This section follows a search for the strain along [0001] under uniaxial stress at which the transverse strain of WMoN2 (P6_3/mmc) equals 0.39 % within 0.04 %, using PBEsol in GPAW. The calculations can only be run at the following settings: -1.5, -0.75, +0.75 and +1.5 %.

We start at +0.75 % and obtain -0.19 %. As a crystal that is stretched in one direction usually shrinks across it, and the present value is too low, the search moves towards -0.75 %. With this setting we obtain 0.20 %. A linear estimate based on the last two runs places the target at roughly -1.48 %. At -1.5 %, the closest setting we can use, the result is 0.41 %. Since this lies within the tolerance, no further runs are needed. In total the search took three runs.